## Si (diamond): adjusting share of Si replaced by Ge to reach a prescribed Young's modulus

At what share of Si replaced by Ge does Si (diamond) attain a Young's modulus of 118.00 GPa, to within 0.90 GPa? Calculations with PET-OMAD-S in UPET are used to answer this. Within this study, a crystal can be evaluated at 0, 37.5, 50, 87.5 and 100 % only.

The initial setting is 50 %. This gives 115.94 GPa. This is below the target, and a single run does not show in which direction to move. A second run is therefore made at 87.5 %, giving 101.80 GPa. The last step moved away from the target. The next run is therefore made on the other side, at 37.5 %, and gives 118.27 GPa. The target of 118.00 GPa is thereby met within the tolerance, and the search stops here. An interpolation between runs places the exact value of 118.00 GPa at approximately 38.9 %.